Which of 11 crystals that contain scandium has a bulk modulus of 184 GPa, within 4 GPa? The bulk modulus is calculated with MACE-MPA-0 in MACE 0.3.16, one candidate at a time.

The table lists the formation energy of each candidate, taken from earlier calculations.

<table>
<tr><th>candidate</th><th>formation energy (eV/atom)</th></tr>
<tr><td>ScPdSn (half-Heusler)</td><td>-0.8353</td></tr>
<tr><td>YSc2AlN4 (P2/m)</td><td>-1.5540</td></tr>
<tr><td>YScAl2O6 (Fm-3m)</td><td>-3.1695</td></tr>
<tr><td>Sc3GaCu4O8 (P-3m1)</td><td>-2.2350</td></tr>
<tr><td>ScHfAlGa (Imma)</td><td>-0.4235</td></tr>
<tr><td>Mg6ScAl2GaO12 (Pm)</td><td>-2.7313</td></tr>
<tr><td>ScHf5FeSb2 (Amm2)</td><td>-0.4239</td></tr>
<tr><td>MgSc2Al2CdO8 (Pm)</td><td>-2.9825</td></tr>
<tr><td>Sc2Zn4FeGe2 (I4/mmm)</td><td>-0.2884</td></tr>
<tr><td>Sc2AsS (R-3m)</td><td>-1.6420</td></tr>
<tr><td>ScIn6BN8 (P-42m)</td><td>-0.1732</td></tr>
</table>

The choice is guided by earlier results for crystals that contain scandium: where the formation energy is higher, the bulk modulus is mostly lower.

For Mg6ScAl2GaO12, the first candidate, the bulk modulus comes out as 143 GPa. That is too low, so the next candidate has a lower formation energy: YScAl2O6, at -3.1695 eV/atom. It gives 202 GPa. A linear estimate from the last two results gives a formation energy of about -3.0358 eV/atom. The closest remaining candidate is MgSc2Al2CdO8, with -2.9825 eV/atom. It gives 157 GPa. The search for 184 GPa ends without a match. Results so far and the search rule point to a formation energy between -3.1695 eV/atom and -2.9825 eV/atom. None of the remaining candidates lies there. Of all three runs, the one for YScAl2O6 came closest, at 202 GPa.